Candidate selection for a required lattice parameter a among crystals of space group Pbca

Which of 10 crystals of space group Pbca has a lattice parameter a of 4.989 Å, within 0.050 Å? Candidates are calculated one by one, using PET-OMAD-S in UPET 0.3.1.

Known values of mean atomic mass for the candidates are as follows.

```
candidate  mean atomic mass (u)
HfO2                         70
AuSn2                       145
NbO2                         42
PdS2                         57
GeO2                         35
WO2                          72
ZnSb                         94
ZnBi                        137
CdAs                         94
TiO2                         27
```

For crystals of space group Pbca, previous results indicate that the lattice parameter a is mostly larger where the mean atomic mass is higher. The choice of the next candidate follows this trend.

First candidate: CdAs, giving a lattice parameter a of 5.955 Å. The value exceeds the target. We therefore moved to GeO2, whose mean atomic mass is lower at 35 u, and obtained 5.007 Å. That matches the target of 4.989 Å, so this is the crystal being looked for.